The pressure at which the volume per atom of MnNiO3 (R-3) reaches 8.80 Å³, within 0.02 Å³, is sought here by calculations with PBEsol in the unnamed code. The settings considered here are restricted to -2, -1, 0, 0.3, 0.7, 1.5, 3, 5, 7.5 and 10 GPa.

A first calculation at -2 GPa gives 9.09 Å³.

It is known that pressure lowers the volume per atom. With the current value too high, the calculation was therefore repeated at 1.5 GPa, which yielded 8.95 Å³.

From a straight line through the two most recent results, the target is expected at about 5.25 GPa. The run is made at 5 GPa, the nearest available setting, and gives 8.81 Å³.

This lies within the tolerance, and the search was concluded after three runs.